## Biaxial strain in the (100) plane and the in-plane stress of Ge2TeS (Pm): locating a target value

The task is to find the biaxial strain in the (100) plane at which Ge2TeS (Pm) has an in-plane stress of 0.59 GPa. A deviation of 0.05 GPa is allowed. Each run is a calculation with PET-OMat-S, done in UPET. The allowed settings are -1.6, -0.8, +0.8 and +1.6 %. We cannot run a calculation at any other setting.

The first setting is -1.6 %. The value there is -0.42 GPa. The value so far is too low. We know that more stretching needs more tensile stress. So the next setting is +0.8 %, on the side this points to. It gives 0.31 GPa. Draw a straight line through the last two results. It meets the target near +1.72 %. We run at +1.6 %, the closest setting. The result is 0.59 GPa. This value is close enough to the target of 0.59 GPa. The search stops here.

We now collect the runs in one table. They appear in the order in which they were made.

```
strain (%)  in-plane stress (GPa)
-1.6                        -0.42
0.8                          0.31
1.6                          0.59
```